At which biaxial strain in the (001) plane does the mean nearest-neighbour distance of FeAs (Pnma) reach 2.294 Å, within 0.002 Å? This was determined by PBEsol calculations in VASP 6.6.1. Results can be obtained at -3, -1.5, 0, +1.5 and +3 %, but not at intermediate or further settings.

At 0 %, the initial calculation yields 2.304 Å. So far the value is too high. It is known that stretching a crystal usually moves its atoms apart. The search therefore continues with -3 %, and the result is 2.284 Å. A linear estimate from the last two results places the target near -1.5 %, so the next run is made at -1.5 %, yielding 2.294 Å. This result is close enough to the target, within the stated tolerance, and the search ends at this point.